### A target ionisation energy among films with (100) faces that contain sulfur

Let's search 9 films with (100) faces that contain sulfur for one whose ionisation energy comes to 4.835 eV, within 0.060 eV, calculating one candidate at a time with LDA in VASP. These calculations start from structures relaxed earlier with another method, namely PBEsol. Earlier calculations have the band gap for all the candidates, listed below.

```json
[
  {"candidate": "LiGaS2(100)", "crystal structure": "Pna2_1", "film": "9.8 Å", "band gap (eV)": 2.368},
  {"candidate": "LaAgSO(100)", "crystal structure": "P4/nmm", "film": "8.1 Å", "band gap (eV)": 1.167},
  {"candidate": "ZnCd2SeS2(100)", "crystal structure": "I-4m2", "film": "8.1 Å", "band gap (eV)": 1.427},
  {"candidate": "AlPS4(100)", "crystal structure": "I-4", "film": "11.1 Å", "band gap (eV)": 1.846},
  {"candidate": "GePbSeS(100)", "crystal structure": "Pmn2_1", "film": "8.0 Å", "band gap (eV)": 0.815},
  {"candidate": "CuAgS(100)", "crystal structure": "Cmcm", "film": "7.8 Å", "band gap (eV)": 1.451},
  {"candidate": "Pb2SeS(100)", "crystal structure": "Pmn2_1", "film": "8.6 Å", "band gap (eV)": 0.947},
  {"candidate": "Zn3SeS2(100)", "crystal structure": "Imm2", "film": "7.7 Å", "band gap (eV)": 2.182},
  {"candidate": "Pb5TeSe2S2(100)", "crystal structure": "I4mm", "film": "8.6 Å", "band gap (eV)": 0.691}
]
```

Here is what guides the choice: among films with (100) faces that contain sulfur, a larger band gap mostly goes with a higher ionisation energy, going by earlier results.

1. The search opens with ZnCd2SeS2(100), with an ionisation energy of 5.917 eV.
2. The result exceeds the target, and the search turns to a smaller band gap. The choice is Pb5TeSe2S2(100), at 0.691 eV, which yields 4.725 eV.
3. Drawing a straight line through these two points, the target falls near a band gap of 0.759 eV. Closest among the remaining crystals is GePbSeS(100) (0.815 eV), which gives 4.855 eV.

That matches 4.835 eV, so the search ends here after three runs.